### Matching a required elastic constant C44 within crystals of space group P3m1

The question is which of 12 crystals of space group P3m1 has an elastic constant C44 of 101.9 GPa, within 2.0 GPa. I calculate the elastic constant C44 with SevenNet-l3i5 in SevenNet, one candidate at a time.

I collected the mean nearest-neighbour distance of the candidates from earlier calculations in the following table.

| candidate | mean nearest-neighbour distance (Å) |
|---|---|
| MgZnCd2S4 | 2.4562 |
| AlGa3In2As6 | 2.5224 |
| Ge3Sn4Pb | 2.7064 |
| Al2InAsP2 | 2.4485 |
| YScAlN3 | 2.2107 |
| CoNiCuIr | 2.4752 |
| Al3NiCu | 2.4417 |
| Mg2SeS | 2.5095 |
| Mg6TeS5 | 2.4903 |
| MgZnCdS3 | 2.4291 |
| TiAl2W3C2 | 2.2829 |
| AlGaInP3 | 2.4011 |

Earlier results for crystals of space group P3m1 show that those with a larger mean nearest-neighbour distance mostly have a lower elastic constant C44. This relation guides the choice among the candidates.

The first calculation, for Mg6TeS5, gives an elastic constant C44 of 16.1 GPa. The value lies below the target, which points to a smaller mean nearest-neighbour distance. The next candidate is YScAlN3, with 2.2107 Å, and it yields 102.1 GPa. That matches the target of 101.9 GPa, and the search ends after two runs.